We search 9 crystals of three elements for a mean nearest-neighbour distance of 1.982 Å, within 0.020 Å, running vdW-DF-cx in SIESTA for one candidate at a time.

For each candidate, the mean atomic mass is known in advance:

```
candidate         structure  mean atomic mass (u)
TaVW2                P4/mmm                   150
Cd2PCl                  R3m                    73
HfMoN2                P-6m2                    76
KMgF3      cubic perovskite                    24
LiAgCl2                 R3m                    46
Ga2InN3                P3m1                    49
AlIn2N3               P-3m1                    50
GaInO3                   Cm                    47
In2AsP                  R3m                    84
```

The choice is guided by earlier results for crystals of three elements, where a higher mean atomic mass mostly went along with a larger mean nearest-neighbour distance. We start with HfMoN2. Its mean nearest-neighbour distance comes out as 2.193 Å. The last value is too high. A lower mean atomic mass points to GaInO3, at 47 u, which gives 1.984 Å. That matches the target within the tolerance. This crystal is the one we were looking for.